The question is this. At which share of P replaced by Br does the distance to the site's neighbours of AlP (zinc blende) reach 2.987 Å, within 0.030 Å? Calculations with r2SCAN in the unnamed code will answer it. Runs are possible at 0, 3.7, 6.25 and 12.5 %, and at no other setting.

The search starts at 3.7 %, which gives 2.726 Å. So far the value is too low. To learn which way to go, we calculate at 12.5 % as well. This gives 2.979 Å. This is within the tolerance. No further run is needed.